The task is to find the share of S replaced by Se that brings the longitudinal speed of sound of Cd2TeS (P3m1) to 3.406 km/s, within 0.008 km/s, using PET-OMat-S in UPET. Our options for the calculation are 0, 33.3, 66.7 and 100 %. Any answer has to be one of these.

Our first run is at 66.7 %, and it returns 3.294 km/s. That's too low, and from one run we can't tell which way to move, so the next run is at 33.3 %. It gives 3.335 km/s.

Since the step was in the right direction but too small, 0 % is next, and it gives 3.408 km/s. Here the result is inside the tolerance, and the search is done after three runs.